I am looking for a crystal among 15 crystals that contain antimony whose band gap is 1.048 eV, give or take 0.050 eV. Each candidate is calculated separately with rSCAN in GPAW. Structural relaxation was done separately, with PBE, before the calculations reported here. The mean atomic mass of each candidate is known in advance, as listed here.

| candidate | structure | mean atomic mass (u) |
|---|---|---|
| In3SbS4 | I-43m | 74.3 |
| Y4Bi3Sb | Pm-3m | 138.0 |
| Al3SbAs2 | Imm2 | 58.8 |
| GaBSbAs | Pmm2 | 69.3 |
| B4SbAs3 | P-43m | 48.7 |
| AlGaSbAs | Pmm2 | 73.3 |
| Ga6SbPTe4 | C2/m | 90.1 |
| AlGa3Sb4 | P3m1 | 90.4 |
| B4SbP3 | P-43m | 32.2 |
| B4SbN3 | P-43m | 25.9 |
| GaIn2Sb3 | I-4m2 | 110.8 |
| K2CdPbSbP | Pm | 91.8 |
| GaInSb2 | R3m | 107.0 |
| Al4SbAs3 | P-43m | 56.8 |
| Al2Ga2Sb3As | C2 | 79.2 |

Earlier results for crystals that contain antimony show that those with a higher mean atomic mass mostly have a smaller band gap. This relation guides the choice among the candidates. First run: B4SbAs3, giving 1.204 eV. Above the target, so next comes Al4SbAs3, whose mean atomic mass is higher at 56.8 u. It gives 1.077 eV. The result meets the target value 1.048 eV, so this is the crystal I was looking for.